### Finding the share of Cd replaced by Hg that gives LaCd (CsCl type) a chosen lattice parameter a

The goal here is to find the share of Cd replaced by Hg at which LaCd (CsCl type) has a lattice parameter a of 5.4513 Å, within 0.0010 Å. We answer this with PBEsol, using VASP 6.6.1. The runs can only be made at the following settings: 0, 33.3, 66.7 and 100 %.

We start at 100 %. This gives 5.4317 Å.

The first run was made at an extreme setting, and the result was below the target. This leaves settings on one side only. We therefore try 33.3 % next and obtain 5.4515 Å.

With this result close enough to 5.4513 Å, the search ends after two runs.